# What share of W replaced by Au gives W (bcc) the volume per atom we want?

The question here is which share of W replaced by Au brings the volume per atom of W (bcc) to 15.71 Å³, within 0.08 Å³. We answer it with PBEsol calculations in GPAW 26.7.0. The choice is limited to the settings that can actually be calculated, namely 0, 25, 50, 75 and 100 %.

At 100 %, the first calculation comes out at 17.33 Å³.

The opening run sat at one end of the range of settings, and its value was too high. With only one direction left to explore, we move to 50 %, which produces 16.41 Å³.

That step went the right way but not far enough, so the next run is at 25 %, further on. It gives 16.11 Å³.

The result moved toward the target without reaching it. A run further on, at 0 %, gives 15.70 Å³.

That is close enough, and the search ends.

If we interpolate between the runs, exactly 15.71 Å³ falls at about 0.6 %.